In this exercise we ask at which strain along [001] under uniaxial stress the density of TaW3Se6S2 (Pm) reaches 9.10 g/cm³, within 0.01 g/cm³. We answer the question with LDA calculations in SIESTA 5.4.2. The set of possible settings is fixed: runs can be made at -1.5, -0.75, 0, +0.75 and +1.5 %, but not at any other value.

At 0 %, where we start, the calculation gives 9.17 g/cm³. Our current result is too high, and we know that stretching a crystal usually lowers its density. This tells us which side of the range to search, and the next run, with +1.5 %, gives 9.05 g/cm³. Fitting a straight line through the last two runs, we expect the target at about +0.88 %, so the next run is at +0.75 %, the nearest possible setting. It gives 9.11 g/cm³. That is close enough to the target of 9.10 g/cm³, and the search stops after three runs.